Question: at which biaxial strain in the (010) plane does the strain normal to the plane of Ti2VMoSi4 (Pmm2) reach 1.9 %, within 0.2 %? We answer it with calculations using PET-OMAD-S in UPET 0.3.1. The available settings are -3, -1.5, +1.5 and +3 %. There are no runs at any other setting.

At +1.5 %, the result is -1.3 %. We know that a crystal that is stretched in a plane usually gets thinner across it. With the current value too low, that points to -1.5 %, and the run there gives 0.9 %. On a straight line through the last two results, the target sits at about -2.9 %. At -3 %, the nearest setting, we get 1.9 %. That meets the target of 1.9 % within the tolerance, which ends the search.

The table lists every run described above, in the order in which they were made.

| strain (%) | normal strain (%) |
|---|---|
| 1.5 | -1.3 |
| -1.5 | 0.9 |
| -3 | 1.9 |